Finding a crystal with a target Young's modulus among crystals of 5 elements

We search 12 crystals of 5 elements for a Young's modulus of 197.50 GPa, within 8.00 GPa, and calculate the Young's modulus for one candidate at a time with MACE-MPA-0 in MACE 0.3.16.

From earlier calculations, I already know the formation energy of every candidate:

```
candidate,formation energy (eV/atom)
Sc3AlGaInN6 (Cm),-1.091
La3Y3TaNbS14 (P1),-1.693
AlGa3In2AsP5 (Cm),-0.362
Hf4TiSi2SnO16 (P-4m2),-3.135
BeCdSnPbAs4 (I-4),-0.061
Y2Sc2AlInSb6 (P2/m),-0.565
Zr2HfSi2GeN8 (Cm),-0.923
CsRbK2Nb4O12 (I4/mmm),-2.501
Sr4Ti2NbSnO12 (I4/mmm),-2.975
AlGaCu2Te2Se2 (C2),-0.435
Si2GeSnPbC3 (Pm),0.543
ZrHfGeSnO8 (Pmmm),-2.635
```

To choose the next candidate, I rely on earlier results for crystals of 5 elements: those with a higher formation energy mostly have a lower Young's modulus. We start with AlGaCu2Te2Se2, whose Young's modulus comes out at 59.39 GPa. This is below the target, so we pick a crystal with a lower formation energy next: CsRbK2Nb4O12, with a formation energy of -2.501 eV/atom. It gives 252.70 GPa. From a linear estimate based on the last two results, we expect the target near a formation energy of -1.911 eV/atom. The nearest remaining candidate is La3Y3TaNbS14, at -1.693 eV/atom, which yields 59.80 GPa. For the target of 197.50 GPa, the rule and the results so far narrow the formation energy to the range between -2.501 eV/atom and -1.693 eV/atom. None of the remaining candidates lies in that range, so the search finds no crystal. CsRbK2Nb4O12's value of 252.70 GPa is the closest I obtain.